### The volume per atom of In4AsP3 (P-43m) as a function of share of P replaced by N

At which share of P replaced by N the volume per atom of In4AsP3 (P-43m) reaches 25.413 Å³, within 0.400 Å³, is determined below by a series of LDA calculations in CP2K 2026.2. The available runs are restricted to the settings 0, 33.3, 66.7 and 100 %.

The initial run is made at 33.3 % and gives 22.766 Å³. This is below the target, and a single run does not show in which direction to move. A second run is therefore made at 66.7 %. It gives 20.211 Å³. Since the last step increased the distance to the target, the setting is changed to 0 %, on the opposite side. The result is 25.560 Å³. The value is within the tolerance of the target, so the search stops here, after three runs in total. Interpolation between the runs places exactly 25.413 Å³ at about 1.8 %.

The runs described above are listed below in the order in which they were performed.

| share replaced (%) | volume per atom (Å³) |
|---|---|
| 33.3 | 22.766 |
| 66.7 | 20.211 |
| 0 | 25.560 |